Dependence of the change in volume per atom of ScInN2 (P3m1) on pressure

This experiment determines, with RPBE in ABINIT, the pressure at which ScInN2 (P3m1) has a change in volume per atom within 0.5 % of −4.7 %. Calculations can be carried out at the following settings only: 3, 6, 9 and 12 GPa.

The first run is made at 3 GPa and gives −2.4 %. The first run used an end setting of the range and its result was too high, so only settings on one side remain. The next is 6 GPa, which gives −4.5 %. This is within the tolerance, and the search ends.